To find the pressure at which the band gap of CdPbS2 (P3m1) is 1.33 eV, within 0.01 eV, I ran a series of calculations with r2SCAN in VASP. The settings open to us are 0, 1, 2, 3 and 4 GPa, and no other values can be run.

To begin with I tried 0 GPa, which gave 1.47 eV. Since the starting run sat at the extreme end of the range and its result was already too high, the search could only move the other way. I tried 1 GPa next and got 1.40 eV. Drawing a straight line through the last two results puts the target at roughly 2.0 GPa. The closest setting I could use was 2 GPa, and there the result was 1.33 eV. Since this lies within the tolerance, the search was complete after three runs.

Below is the full list of those runs, kept in the order in which they were made.

```
pressure (GPa)  band gap (eV)
0                        1.47
1                        1.40
2                        1.33
```